To locate the pressure that brings the minimum direct gap of GeO2 (rutile) to 1.67 eV (tolerance 0.03 eV), we carried out a series of PBE calculations with GPAW 26.7.0. Prior to these calculations, the geometries were relaxed with PBEsol. Calculations are available only at the following settings: 0, 3, 6, 9 and 12 GPa.

The search started at 12 GPa with a result of 1.96 eV. Since the initial calculation was performed at the extreme setting and already exceeded the target, the search could continue in one direction only. The setting 9 GPa was examined next and yielded 1.82 eV. The straight line through the last two points meets the target at roughly 5.8 GPa. We therefore ran 6 GPa, the nearest available setting, and obtained 1.67 eV. The tolerance is thus satisfied, and the search terminates after three runs.

All of the calculations discussed in this section are listed below in the order of execution.

```
pressure (GPa)  minimum direct gap (eV)
12                                 1.96
9                                  1.82
6                                  1.67
```